Dependence of the volume per atom of Y2TaNbO8 (C2) on the strain along [010] under uniaxial stress

This section determines the strain along [010] under uniaxial stress that brings the volume per atom of Y2TaNbO8 (C2) to 12.875 Å³, to within 0.020 Å³, using MACE-MPA-0 as implemented in MACE. Calculations are available only at the settings -3, -1.5, 0, +1.5 and +3 %.

Starting at −3 %, the calculation produces 12.543 Å³. The value so far is too low. Since stretching a crystal usually gives it more volume, the next run used −1.5 %, which gave 12.648 Å³.

From the last two runs, a linear estimate puts the target at roughly +1.7 %. At +1.5 %, the nearest setting available, the result is 12.864 Å³. This meets the target of 12.875 Å³ within the tolerance, and the search concludes after three runs.

The table below lists all runs described above, in the order in which they were carried out.

```
strain (%)  volume per atom (Å³)
−3                        12.543
−1.5                      12.648
1.5                       12.864
```